### A crystal with a set volume per atom, sought among crystals of space group P-4m2

We look among 9 crystals of space group P-4m2 for one with a volume per atom of 22.7 Å³, within 0.3 Å³. The candidates are calculated one after the other with HSE06, using VASP.

As a guide, the table below shows the mean atomic mass of each candidate, known beforehand.

| candidate | mean atomic mass (u) |
|---|---|
| MgHgSe2 | 96 |
| Si3Ge | 39 |
| In2BiSb | 140 |
| LiTlSe2 | 92 |
| GaInP2 | 62 |
| GaIn3P4 | 67 |
| CdHgS2 | 94 |
| GaAlAs2 | 62 |
| MgHgO2 | 64 |

The choice is guided by earlier results for crystals of space group P-4m2, in which those with a higher mean atomic mass mostly have a larger volume per atom as well.

The first candidate is In2BiSb, whose volume per atom comes out as 36.9 Å³.

That is too high, so the next candidate is a crystal with a lower mean atomic mass: GaIn3P4, whose mean atomic mass is 67 u. It gives 24.3 Å³.

As the result lies above the target, the next choice is GaAlAs2, with a lower mean atomic mass of 62 u. It gives 22.8 Å³.

GaAlAs2 meets the target with 22.8 Å³, after three runs.